The question is which of 11 crystals of space group C2/m has a formation energy of -2.4680 eV/atom, to within 0.1000 eV/atom. We answer it with PBE calculations in CP2K 2026.2, one candidate at a time. Earlier calculations provide the mean nearest-neighbour distance for every candidate, as the following table shows.

```
candidate  mean nearest-neighbour distance (Å)
TaGa6W                                    2.70
Sc3InN4                                   2.24
Hf2Ti5N7                                  2.15
Hf2W3Si10                                 2.63
Sr2NbRuO6                                 2.13
InCuTe2                                   2.89
WAs2                                      2.58
Hf2SiGeO8                                 1.89
TaMo5N6                                   2.17
Sc3GaN4                                   2.21
Sr4ScNbO8                                 2.16
```

The choice follows a trend from earlier results for crystals of space group C2/m: those with a larger mean nearest-neighbour distance mostly show a higher formation energy.

A first calculation for Hf2Ti5N7 gives -1.8012 eV/atom.

Being above the target, this points to a crystal with a smaller mean nearest-neighbour distance, and Hf2SiGeO8, at 1.89 Å, yields -2.7000 eV/atom.

To bring the value up, we select Sr2NbRuO6, whose mean nearest-neighbour distance of 2.13 Å is larger, and obtain -2.4170 eV/atom.

We reach the target with Sr2NbRuO6, at -2.4170 eV/atom, after three runs in total.